**Tuning the mean nearest-neighbour distance of HgS (P6_3mc) by biaxial strain in the (10-10) plane**

We look for the biaxial strain in the (10-10) plane that brings the mean nearest-neighbour distance of HgS (P6_3mc) to 2.5591 Å, to within 0.0006 Å, calculating with SevenNet-l3i5+D3(BJ) in SevenNet. The settings available for the runs were -1.5, -1, -0.5 and 0 %, and no others.

At 0 %, the first calculation gives 2.5670 Å. The value so far is too high. Since stretching a crystal usually moves its atoms apart, the next setting should lie on the side that corrects this, so we try −1 %, which gives 2.5608 Å.

Drawing a straight line through the last two results, we expect the target at about −1.27 %. The nearest setting we can use is −1.5 %. It gives 2.5576 Å. The settings −1.5 % and −1 % are neighbours, and the target of 2.5591 Å lies between their results, yet neither result falls within the tolerance. The closer of the two is −1.5 %, with 2.5576 Å. A straight line between the two results reaches 2.5591 Å at about −1.27 %.